Among 13 crystals of 5 elements, one with a formation energy of -1.96 eV/atom, within 0.07 eV/atom, is sought. Calculations use PBEsol in the unnamed plane-wave code, one candidate per run.

Volume per atom for each candidate, from earlier calculations:

| candidate | structure | volume per atom (Å³) |
|---|---|---|
| CdCu2SnSeS3 | Cm | 21.471 |
| AlGa2BAs2N2 | Pc | 14.491 |
| Al3GaIn5Sb3As6 | P31m | 27.761 |
| AlGa2In3Sb4P2 | C2 | 28.393 |
| Sn2Pb6TeSe5S2 | Pm | 27.970 |
| Mg2GeSnAs3P | P1 | 25.338 |
| ZnCu2GeTe2Se2 | P1 | 23.867 |
| GaGe2Sb3Te4Se4 | Cm | 27.503 |
| BaCaInRuO6 | F-43m | 13.166 |
| TiZn3NiSiO8 | R3m | 10.045 |
| YScGa2SbN5 | Imm2 | 14.419 |
| Al3GaSbAs2P | Cm | 23.583 |
| BaNb2Al2Pb3O12 | I4mm | 12.275 |

For crystals of 5 elements, earlier results show that those with a larger volume per atom mostly have a higher formation energy. The next candidate is chosen on this basis. The search starts with GaGe2Sb3Te4Se4, which gives -0.09 eV/atom. To bring the value down, a crystal with a smaller volume per atom is taken: BaNb2Al2Pb3O12, at 12.275 Å³. Its result is -2.41 eV/atom. Joining the last two results by a straight line gives a volume per atom of roughly 15.229 Å³ for the target. The closest candidate left is AlGa2BAs2N2, with 14.491 Å³. It gives -0.24 eV/atom. A straight line through the last two results places the target at a volume per atom of about 12.735 Å³. Of the remaining candidates, BaCaInRuO6 is nearest, at 13.166 Å³, and gives -1.92 eV/atom. The target of -1.96 eV/atom is met by this crystal, and the search stops here.